## Locating a required density among crystals of space group P6_422

Problem: 9 crystals of space group P6_422 are candidates for a density of 0.684 g/cm³, within 0.100 g/cm³. We calculate them one by one with PBE in VASP. The mean atomic mass of each candidate is already known:

```
candidate  mean atomic mass (u)
AlO2                      19.66
VSi2                      35.70
Si                        28.09
BeH2                       3.68
As                        74.92
Ge                        72.63
TaSi2                     79.04
Br                        79.90
C                         12.01
```

Earlier results for crystals of space group P6_422 show mean atomic mass and density mostly rising together: a higher mean atomic mass, a higher density. The next candidate is chosen accordingly. Candidate 1 is Si, which gives 2.572 g/cm³. This is too high, so a crystal with a lower mean atomic mass comes next: BeH2, with a mean atomic mass of 3.68 u. It gives 0.702 g/cm³. This is the crystal sought, found after two runs.